**Finding the thickness of a film with (101) faces that sets the band gap of SnO2 (rutile)**

Which thickness of a film with (101) faces gives SnO2 (rutile) a band gap of 0.621 eV, within 0.004 eV? Runs with PBEsol+D3(BJ) in GPAW 26.7.0 are used to find it. The input structures had been relaxed with HSE06. Runs are available only at 5.3, 8, 10.7 and 13.3 Å.

The first setting is 8 Å. It gives 0.655 eV.

The value is above the target. The direction is not yet known. A second run at 10.7 Å gives 0.622 eV. This is within the tolerance of the target, so the search stops.